## Tuning the formation energy of Ni2PdPtGe4 (Pm) through the share of Ge replaced by Si

To find the share of Ge replaced by Si at which Ni2PdPtGe4 (Pm) attains a formation energy of −0.40 eV/atom, within 0.01 eV/atom, we performed a series of r2SCAN calculations with VASP. Since runs are possible only at 0, 25, 50, 75 and 100 %, the answer is restricted to these values.

The first calculation, at 0 %, gives −0.36 eV/atom. With the first run at the edge of the range giving too high a value, the search could continue in one direction only, and the run at 25 % then gave −0.40 eV/atom. The run at 25 % meets the target with a value of −0.40 eV/atom, concluding the search after two runs.